Volume per atom of TaNb2Co8Mo (R3m) as a function of biaxial strain in the (0001) plane

The aim is to find the biaxial strain in the (0001) plane at which the volume per atom of TaNb2Co8Mo (R3m) reaches 12.868 Å³, within 0.030 Å³. This is determined by calculations with MACE-MPA-0 in MACE 0.3.16. Calculations are available only at the following settings: -2, -1, 0, +1 and +2 %.

At 0 %, the starting point, the calculation returns 12.623 Å³. At this stage the result is too low. It is known that stretching a crystal usually gives it more volume. The search therefore moves to +2 %, where the calculated value is 12.886 Å³. The deviation from 12.868 Å³ is within the tolerance. The search is therefore complete after two runs. The setting at which the value would equal 12.868 Å³ exactly is, by interpolation, about +1.86 %.